This search goes through 13 crystals of space group P3m1 that contain sulfur to find one whose minimum direct gap is 0.632 eV, within 0.040 eV. Candidates are run one at a time with SCAN in GPAW. The crystal structures were relaxed beforehand with PBE, a different method from the one used for these values.

The following table gives the known mean atomic mass of each candidate.

```
candidate   mean atomic mass (u)
Mg2TeS                      52.1
Cd3HgSeS3                   89.1
Mg3HgSeS3                   56.1
Zn2SeS                      60.4
MgZn2HgS4                   60.5
Mg3CdSe2S2                  50.9
BeCd3Se2S2                  71.0
CaZn2HgS4                   62.5
Mg4TeSeS2                   46.0
MgCdSeS                     61.9
Zn3CdSe2S2                  66.3
Be3HgSeS3                   50.3
ZnCdSeS                     72.2
```

The search is guided by a trend seen in earlier results for crystals of space group P3m1 that contain sulfur. Those with a higher mean atomic mass mostly have a smaller minimum direct gap.

Our first calculation, for Zn2SeS, gives a minimum direct gap of 1.859 eV. The result is above the target. We move to a crystal with a higher mean atomic mass, Cd3HgSeS3 at 89.1 u, and obtain 0.618 eV. Since this matches 0.632 eV within the tolerance, the search ends with this crystal.